Among 11 sheets that contain selenium, a crystal with a density of states near the Fermi level of 0.707 states/eV per atom, within 0.020 states/eV per atom, was sought. Candidates were calculated one after another with LDA in CP2K. Earlier calculations had provided the mean nearest-neighbour distance for every candidate. These values are given in the following table.

| candidate | form | mean nearest-neighbour distance (Å) |
|---|---|---|
| CoMoSe2S2 | 2 layers | 2.302 |
| GaAgSeS | single layer | 2.399 |
| NaGaSeS | single layer | 2.546 |
| Sc2Te2Se | 2 layers | 2.785 |
| ZnSiSe3 | single layer | 2.440 |
| TiTeSe | 2 layers | 2.582 |
| GaHgSe2 | single layer | 2.517 |
| CuSe | 4 layers | 2.390 |
| Ge2Se3S | single layer | 2.476 |
| GeSb2Se4 | parallel, Se over a deeper Se | 2.751 |
| Ti3Se4S2 | single layer | 2.432 |

Among sheets that contain selenium, earlier results had shown that a larger mean nearest-neighbour distance was mostly accompanied by a lower density of states near the Fermi level. I used this to choose the next candidate.

Starting with Ge2Se3S, the density of states near the Fermi level was found to be 0.227 states/eV per atom. To bring the value up, the search moved to a smaller mean nearest-neighbour distance: CoMoSe2S2, with 2.302 Å, gave 0.706 states/eV per atom. It was thus the crystal the search had aimed at, and no further candidates were examined.